Goal: a volume per atom of 8.74 Å³ for Cr2MoCN2 (Amm2), within 0.01 Å³, set by pressure. All runs are MACE-MPA-0 calculations in MACE 0.3.16. Permitted settings for the runs are 0, 2, 4 and 6 GPa. Intermediate values are not available.

The search begins at 0 GPa, with a result of 8.79 Å³.

The current value is too high, and pressure lowers the volume per atom. The search therefore moves to 2 GPa. The result there is 8.74 Å³. That meets the target within the tolerance. The search stops here after two runs.